## The biaxial strain in the (10-10) plane at which SrMg2CO (P3m1) reaches a target maximum zone-centre phonon frequency without LO shift

Which biaxial strain in the (10-10) plane gives SrMg2CO (P3m1) a maximum zone-centre phonon frequency without LO shift of 523.2 cm⁻¹, within 1.0 cm⁻¹? We address this with PBEsol calculations in VASP 6.6.1. Calculations are available only at -2.4, -1.6, -0.8 and 0 %.

The initial setting is 0 %. It yields 500.5 cm⁻¹. Starting from the end of the range gives a value that falls short of the target. All remaining settings lie on one side. The next choice is −1.6 %, giving 514.8 cm⁻¹. Fitting a straight line to the last two points gives roughly −2.54 %. The nearest setting we can use is −2.4 %. It returns 523.3 cm⁻¹. With this result inside the tolerance, the search stops.